Which of 11 crystals of space group I-4 has an elastic constant C33 of 49 GPa, to within 2 GPa? To answer this, the elastic constant C33 is calculated candidate by candidate with PET-OMAD-S, using UPET 0.3.1. The following table lists the volume per atom of each candidate, as known from earlier calculations.

```
candidate,volume per atom (Å³)
HfZnCu2Se4,22.37
AlHgBiTe4,33.89
KLi3H8N4,10.36
ZnIn2Se4,26.45
ZrSnSe4,30.30
VInCd2As4,25.90
AlTlHgTe4,33.02
AlPS4,22.01
CaMgW2Se8,25.67
SiGeO4,15.47
HfHg2Se4,28.00
```

The choice of candidate follows a trend seen in earlier results for crystals of space group I-4: where the volume per atom is larger, the elastic constant C33 is mostly lower.

As the first candidate we take VInCd2As4. Its elastic constant C33 comes out at 69 GPa.

The result is above the target, so we continue with AlTlHgTe4, a candidate with a larger volume per atom (33.02 Å³), and obtain 36 GPa.

The straight line through the last two results hits the target near 30.22 Å³ in volume per atom. Of the crystals left, ZrSnSe4 is nearest, with 30.30 Å³. It comes out at 25 GPa.

With ZrSnSe4 the value moved in the wrong direction, so the volume per atom alone does not decide the result. Nevertheless, the search is continued. Because the last result is too low, we move to ZnIn2Se4, whose volume per atom of 26.45 Å³ is smaller. The calculation yields 48 GPa.

That agrees with the target of 49 GPa closely enough, so this is the crystal in question, and the search stops.